At which strain along [100] under uniaxial stress does HfO2 (P4_2/nmc) reach a maximum zone-centre phonon frequency without LO shift of 645.6 cm⁻¹, within 0.7 cm⁻¹? We answer this with PBE calculations in the unnamed plane-wave code. Only the settings -1.5, 0, +1.5 and +3 % are available for runs.

A first run at -1.5 % returns 657.2 cm⁻¹. Starting from an extreme setting left just one direction open once the first value proved too high. Next in line is 0 %, which yields 647.8 cm⁻¹. Going further in the same direction, +1.5 % returns 645.9 cm⁻¹. That is close enough to the target of 645.6 cm⁻¹, and the search stops here.